The question was at which pressure the density of TiSiO4 (P-3m1) would reach 1.921 g/cm³, within 0.006 g/cm³, and we answered it with r2SCAN calculations in VASP. Only the settings 0, 2, 4, 6 and 8 GPa are admissible for the calculations.

Our first try was at 6 GPa, which came out at 2.013 g/cm³. At this point the value was too high. We knew that pressure raises the density, so we moved to 2 GPa, which gave 1.952 g/cm³. The linear estimate from the last two runs put the target at about 0.0 GPa, so we went to 0 GPa, the nearest available setting. That gave 1.920 g/cm³. That landed within the tolerance, which ended the search.